In this exercise we ask at which biaxial strain in the (0001) plane the volume per atom of SiGe (P-3m1) reaches 22.6 Å³, within 0.1 Å³. We answer it with PET-OMAD-S calculations in UPET. For this exercise, a calculation can be done at 0, +1.5, +3 and +4.5 %, but not in between or beyond these values.

At +3 %, the first calculation gives 22.2 Å³.

The value so far is too low. Since stretching a crystal usually gives it more volume, the next setting should be +4.5 %. It gives 22.8 Å³. No setting meets the target. The neighbouring settings +3 % and +4.5 % give results on either side of 22.6 Å³, yet both miss the tolerance. Of the two, +4.5 % comes closest with 22.8 Å³. Drawing a straight line between them, we would expect the target at about +4.0 %.